Among 14 crystals that contain magnesium, the aim is to find a crystal with a formation energy of -0.493 eV/atom, within 0.100 eV/atom. The calculations use PBE in Quantum ESPRESSO and treat one candidate at a time.

Each candidate's mean atomic mass is known beforehand and is shown in the following table.

```
candidate    structure  mean atomic mass (u)
MgZn4Te5           R3m                 92.38
MgV2C2            P4mm                 30.04
MgZn              C2/m                 44.84
MgMnRh4O8        F-43m                 44.21
SrCa2MgSi2      P2_1/c                 41.38
MgMnO2              Cm                 27.81
Mg2In3Ag3        P-6m2                 89.58
MgPdPt2N3F3         Pm                 61.99
Mg3Zn5O8          Amm2                 32.99
MgZn2Cd2S5         R3m                 54.02
BaMgSe2O7         Ama2                 39.23
MgTi2O5           Cmcm                 25.00
CsMgBr3       P6_3/mmc                 79.39
Mg3BeO4             Cm                 18.24
```

Among crystals that contain magnesium, a higher mean atomic mass has mostly gone with a higher formation energy in earlier results, and the search uses this as a guide.

The search starts with BaMgSe2O7, which gives a formation energy of -1.483 eV/atom. The result is too low. Turning to a higher mean atomic mass, the next candidate is MgPdPt2N3F3 (61.99 u), which gives -0.477 eV/atom. This is the crystal sought, since its result meets the target of -0.493 eV/atom.